Which biaxial strain in the (001) plane gives SrFe2As2 (I4/mmm) a volume per atom of 18.203 Å³, within 0.020 Å³? Runs with PET-MAD-S 1.6 in UPET settle this. The runs are restricted to 0, +1, +2 and +3 %, and no other settings are available.

A first calculation at 0 % yields 17.973 Å³. At present the value is too low. It is known that stretching a crystal usually gives it more volume, so the search moves to +1 %. This gives 18.085 Å³. A straight line through the last two runs reaches the target at about +2.1 %. The nearest available setting is +2 %, which gives 18.197 Å³. The result agrees with the target of 18.203 Å³ within the tolerance, so no further runs are needed.

The following table sets out each run in turn, in the order in which the calculations were made.

```json
[
  {"strain (%)": 0, "volume per atom (Å³)": 17.973},
  {"strain (%)": 1, "volume per atom (Å³)": 18.085},
  {"strain (%)": 2, "volume per atom (Å³)": 18.197}
]
```